The question is which share of Al replaced by Ga brings the lattice parameter b of Y3Al3In2N8 (Cm) to 3.23 Å, within 0.01 Å. Each run uses PBEsol in the unnamed code. Available settings for runs: 0, 33.3, 66.7 and 100 %, and none in between.

The search starts at 100 % and gets 3.25 Å.

The first run used the extreme setting and gave a value that is too high, so only settings on one side remain. The next is 66.7 %, which gives 3.23 Å.

This is within tolerance of the target, 3.23 Å, and the search ends after two runs.